For BaSi (Cmcm), the in-plane stress is to be brought to 2.0 GPa, within 0.2 GPa, by choice of biaxial strain in the (001) plane. Each run is a calculation with PBE in SIESTA 5.4.2. Only the following settings are available for calculation: -3, -1.5, +1.5 and +3 %.

Starting at -1.5 % gives -1.2 GPa. The current result is too low. It is known that more stretching needs more tensile stress. The search therefore moves to +3 %, which yields 2.1 GPa. The tolerance is met, so no further run is needed. By interpolation between the runs, 2.0 GPa lies at about +2.86 %.